To find which of 9 crystals that contain germanium has an effective electron mass of 0.41 mₑ within 0.01 mₑ, I calculated the candidates one by one using VASP at the r2SCAN level. The minimum direct gap of each candidate is known from earlier calculations and is listed in the following table.

```
candidate      structure  minimum direct gap (eV)
Si2GeO6             C2/c                      4.6
HfSi2GeO8            P-1                      3.5
HfGa4Si2GeO14         Cm                      3.6
ZrSi2GeO8             C2                      5.3
SiGeSn2O8           C2/m                      2.3
Si5Ge7N16             P1                      3.9
GeO2              P3_121                      4.1
Ge2SnO6             C2/c                      3.1
Si2GeN4             Imma                      2.5
```

For crystals that contain germanium, earlier results indicate that the effective electron mass is mostly larger where the minimum direct gap is larger. I chose the candidates accordingly. A first calculation for Si2GeO6 gave 0.52 mₑ. The value was too high. HfGa4Si2GeO14 has a smaller minimum direct gap (3.6 eV) and gave 0.38 mₑ. I estimated the required minimum direct gap at about 3.8 eV with a straight line through the last two points. Si5Ge7N16, at 3.9 eV, was the closest match left and gave 0.36 mₑ. Against expectation, Si5Ge7N16 moved the value away from the target, and the minimum direct gap is therefore not the whole story. As the result was below the target, the next candidate needed a larger minimum direct gap. GeO2, with 4.1 eV, gave 0.41 mₑ. This crystal is the one that was sought, and the search ended after four runs.